**Finding the biaxial strain in the (001) plane that gives Zn6Cd2Te2SeS5 (Cmm2) a target volume per atom**

The aim of this search is to find the biaxial strain in the (001) plane at which the volume per atom of Zn6Cd2Te2SeS5 (Cmm2) reaches 22.99 Å³, within 0.03 Å³. Each run is a PET-OMAD-S calculation in UPET 0.3.1. Runs are available only at the following settings: -1, 0, +1 and +2 %.

At +2 %, the first calculation gives 23.33 Å³. The current result is too high. Since stretching a crystal usually gives it more volume, the next setting is chosen on the side that corrects this, which is 0 %. It gives 22.99 Å³. This result is within the tolerance, so the search ends here.